At what pressure does the density of states near the Fermi level of Rh (fcc) reach 1.239 states/eV per atom within 0.007 states/eV per atom? Runs with r2SCAN in GPAW settle this. Calculations are available only at 0, 5, 10 and 15 GPa, so the answer must be chosen from these settings.

Starting at 5 GPa gives 1.252 states/eV per atom. This is too high, and one run does not show which way to go, so a second run follows at 0 GPa. It gives 1.290 states/eV per atom. With the previous step leading away from the target, a run on the opposite side at 10 GPa gives 1.217 states/eV per atom. The target of 1.239 states/eV per atom falls between the results for the neighbouring settings 5 GPa and 10 GPa, yet both miss it by more than the tolerance. The nearest result is 1.252 states/eV per atom for 5 GPa. Linear interpolation places the target at about 6.9 GPa.